Adjusting the biaxial strain in the (001) plane to obtain a chosen band gap for BiSbO4 (C2/c)

Using GPAW with PBEsol, runs at several settings were made to find the biaxial strain in the (001) plane at which the band gap of BiSbO4 (C2/c) is 2.3 eV, within 0.1 eV. Only the settings -1, 0, +1 and +2 % were available for the runs.

At +1 %, the first calculation gives 2.5 eV. This is too high, and one run alone does not show which way to go, so a second run was made at −1 %, which gives 2.7 eV. The last step went in the wrong direction, so the next run was made on the other side at +2 %, which gives 2.3 eV. This meets the target of 2.3 eV within the tolerance, which brought the search to an end.